Search among crystals that contain scandium for a crystal with a prescribed band gap

We sought which of 9 crystals that contain scandium has a band gap of 1.04 eV, within 0.05 eV, calculating the band gap one candidate at a time with LDA in FLEUR MaX-R8.1. All calculations were carried out on structures that had been relaxed beforehand using PBEsol. The previously known mean atomic masses of the candidates are collected in the following table.

```
candidate           mean atomic mass (u)
Sc3PbB (Pm-3m)                     70.58
Ba2ScTaO6 (P4/mmm)                 59.66
ScInN2 (I4_1/amd)                  46.95
ScNbInC (P-6m2)                    66.17
ScTaH2 (Pmmm)                      56.98
Sc2Ga2InN5 (Imm2)                  41.42
ScZn5 (P6/mmm)                     61.98
LiScS2 (R-3m)                      29.00
ScAlN2 (P4/mmm)                    24.99
```

Earlier results for crystals that contain scandium show that those with a higher mean atomic mass mostly have a smaller band gap. This guides the choice among the candidates.

A first calculation for ScNbInC gives 0.00 eV. As the result is too low, Sc2Ga2InN5 was taken next because of its lower mean atomic mass, 41.42 u, and it gives 1.35 eV. On a linear estimate, the target should be met at a mean atomic mass near 47.10 u. ScInN2, with a mean atomic mass of 46.95 u, is the nearest of the remaining crystals and gives 1.52 eV. Contrary to the rule of thumb, the result for ScInN2 moved away from the target, which shows that the mean atomic mass alone does not determine the outcome. As the result is too high, Ba2ScTaO6 was taken next because of its higher mean atomic mass, 59.66 u, and it gives 1.05 eV. The search therefore ends with this crystal, which is the one that was sought.